For Li6TeO6 (R-3), we searched for the biaxial strain in the (0001) plane that brings the band gap to 4.924 eV, allowing a deviation of 0.010 eV, using HSE06@PBE as implemented in GPAW. We used structures that had previously been relaxed with PBE. Runs are available at 0, +1.2, +2.4 and +3.6 % and at no other settings.

A first run at +1.2 % returns 4.848 eV. Since the result is too low and one run alone does not show the direction, a second run followed at +3.6 %. It yields 4.692 eV. A straight line through the last two runs reaches the target at about 0.0 %. The nearest available setting is 0 %, which gives 4.919 eV. This is close enough to 4.924 eV to satisfy the tolerance, and the search stops at this point.